The aim is to find the biaxial strain in the (001) plane at which the density of Mn3Ni3Sn2 (Amm2) reaches 8.57 g/cm³, within 0.02 g/cm³. Calculations with SevenNet-l3i5 in SevenNet 0.13.0 are used to answer this. At settings other than -2.4, -1.2, 0, +1.2 and +2.4 %, no runs could be done.

The first run, at 0 %, gives 8.76 g/cm³.

Up to this point the value was too high. It is known that stretching a crystal usually lowers its density, so the search moved to +2.4 % and obtained 8.56 g/cm³. The difference from the target is within the tolerance, and the search was complete after two runs.